This search finds the strain along [001] under uniaxial stress for which the band gap of AlGa3P4 (Pmm2) equals 1.95 eV within 0.02 eV. Calculations: HSE06@PBE, GPAW. Before the calculations, the structures were relaxed with PBE. We can only run the calculations at -3, -2, -1 and 0 %.

We start at -2 %. The result is 2.07 eV. This is too high. One run does not show which way to go, so we try -1 %. It gives 2.18 eV.

From the last two runs, a straight line hits the target at roughly -3.1 %. At -3 %, the closest setting, the result is 1.95 eV. The result meets the tolerance. We stop here.